The mean nearest-neighbour distance of Mn3CdTe4 (R3m) depends on the biaxial strain in the (0001) plane. Runs with PBE in VASP are used to find where it comes to 2.7694 Å, within 0.0006 Å. Runs can only be done at 0, +0.8, +1.6 and +2.4 %. Nothing in between is available.

We start at 0 % and obtain 2.7652 Å. The value so far is too low. Since stretching a crystal usually moves its atoms apart, the next run moves to +0.8 %, which gives 2.7694 Å. This meets the target: at +0.8 %, the value is 2.7694 Å.